Sought: the biaxial strain in the (010) plane at which Zr3Hf3C2N2 (Pm) has a mean nearest-neighbour distance of 2.239 Å, within 0.001 Å. Calculations with LDA in the unnamed code. Calculations can be run at -0.8, 0, +0.8 and +1.6 % and at no other settings.

Run 1 at 0 %: 2.230 Å.

+1.6 % comes next, because the value is too low and stretching a crystal usually moves its atoms apart. It yields 2.238 Å.

That matches 2.239 Å within tolerance, and the search stops here, after two runs.